Target: an effective electron mass of 0.620 mₑ for ZrPI (single layer), within 0.004 mₑ. Setting varied: biaxial strain in its plane. Method: PBEsol in VASP 6.6.1. Values are available at 0, +1, +2 and +3 %. Other settings have no entries.

Run 1 is at 0 %. The result is 0.569 mₑ.

The first run used a setting at one end of the range. Its result was too low. Only settings on one side are left. The next run uses +2 % and gives 0.618 mₑ.

The result is within the tolerance, so no further run is needed.